Tuning the band gap of KScSn2O6 (Pmm2) by means of the biaxial strain in the (010) plane

The aim here is to find the biaxial strain in the (010) plane at which KScSn2O6 (Pmm2) has a band gap of 1.315 eV, within 0.010 eV, using PBE calculations in VASP. Runs are possible at -1.5, -0.75, 0, +0.75 and +1.5 % and at no other setting.

A first calculation at 0 % returns 1.447 eV. Since the value is too high and one run gives no sense of direction, +1.5 % is tried next. The result is 1.314 eV. With this value inside the tolerance, the workflow finishes.